We require a crystal, from 11 crystals that contain lead, whose minimum direct gap is 2.11 eV (tolerance 0.10 eV). Each candidate is calculated in turn with GPAW at the HSE06@PBE level. The geometries used here are those obtained from an earlier relaxation with r2SCAN.

The candidates and their known mean atomic masses are listed below.

| candidate | mean atomic mass (u) |
|---|---|
| ZnPbS2 (P3m1) | 84.2 |
| TaInPb2O6 (I4/m) | 80.6 |
| CsPbICl2 (P4/mmm) | 107.6 |
| Cd2PbTe2Se (Cm) | 127.7 |
| SnPbCl2F2 (P4mm) | 72.5 |
| HfPbO3 (P4mm) | 86.7 |
| SrPbO3 (P6_3mc) | 68.6 |
| Pb8Se5S3 (Pmm2) | 134.3 |
| HfSi2PbO8 (P3) | 47.5 |
| Pb6Te5Se (P-3m1) | 163.3 |
| Pb4Te3Se (C2/m) | 161.3 |

In crystals that contain lead, earlier calculations show the minimum direct gap tending to be smaller when the mean atomic mass is higher. Candidates are chosen with this in mind. The first candidate is ZnPbS2, with a minimum direct gap of 2.32 eV. Since the value is too high, the search moves to a higher mean atomic mass and takes HfPbO3 (86.7 u), which yields 3.69 eV. The result for HfPbO3 moved away from the target, contrary to the rule of thumb, so the mean atomic mass is not the only factor at work. Being too high, this points towards a higher mean atomic mass. The candidate Pb8Se5S3, with a mean atomic mass of 134.3 u, gives 0.70 eV. From the last two results, a linear estimate puts the target at a mean atomic mass of roughly 111.9 u. Among those left, CsPbICl2 is nearest with 107.6 u. It yielded 2.14 eV. This is the crystal sought, and the search ends after four runs.